For GaIn3Se4 (single layer), I searched for the biaxial strain in its plane that gives a minimum direct gap of 2.35 eV within 0.04 eV, using calculations with HSE06@PBE in GPAW. For the geometry of each crystal I used structures relaxed earlier with PBEsol. Only 0, +1, +2 and +4 % could be used as settings in my runs.

For a starting point I chose 0 %. This gave 2.54 eV. The starting setting was already at the limit of the range, and the value was too high, so only one direction was left to search. The run with +1 % gave 2.34 eV. Because this result is within the tolerance of the target, I did not need any further runs.